Memo: which of the crystals of space group Pnma meets the wanted maximum zone-centre phonon frequency without LO shift

The question is which of 11 crystals of space group Pnma has a maximum zone-centre phonon frequency without LO shift of 177 cm⁻¹, within 10 cm⁻¹. I calculate the maximum zone-centre phonon frequency without LO shift with HSE06 in the unnamed code, one candidate at a time.

For each candidate, the mean nearest-neighbour distance is known from earlier calculations:

```
candidate  mean nearest-neighbour distance (Å)
CsSrBr3                                   3.16
CsBaBr3                                   3.31
LaLuO3                                    2.24
CsPbBr3                                   3.13
Sc2Se3                                    2.75
CsSnBr3                                   3.05
TiSi                                      2.47
LaLuS3                                    2.69
CsGeBr3                                   2.90
RuSi                                      2.44
SnS                                       2.62
```

Earlier results for crystals of space group Pnma show that those with a larger mean nearest-neighbour distance mostly have a lower maximum zone-centre phonon frequency without LO shift. This relation guides the choice among the candidates.

I began with CsPbBr3. Its maximum zone-centre phonon frequency without LO shift comes out as 146 cm⁻¹. Since the result is below the target, I picked a crystal with a smaller mean nearest-neighbour distance: CsSnBr3, at 3.05 Å. It gives 182 cm⁻¹. This is the crystal I was looking for, so the search ends here.